### Finding the pressure that gives ZrRu (CsCl type) a chosen density

We want to know at which pressure the density of ZrRu (CsCl type) reaches 9.16 g/cm³, within 0.03 g/cm³. We answer this with PBE calculations in GPAW. Runs are available at 0, 3, 6 and 12 GPa and at no other settings.

At 12 GPa, the starting point, the calculation yields 9.72 g/cm³.

The value obtained so far is too high. Since pressure raises the density, the next run uses 6 GPa, which gives 9.46 g/cm³.

From the last two results, a linear estimate places the target at roughly -0.9 GPa. The run at 0 GPa, the nearest available setting, yields 9.17 g/cm³.

This is within the tolerance, so the search is complete.

Below is a summary of all runs described in this section, in the order in which they were carried out.

```
pressure (GPa)  density (g/cm³)
12                         9.72
6                          9.46
0                          9.17
```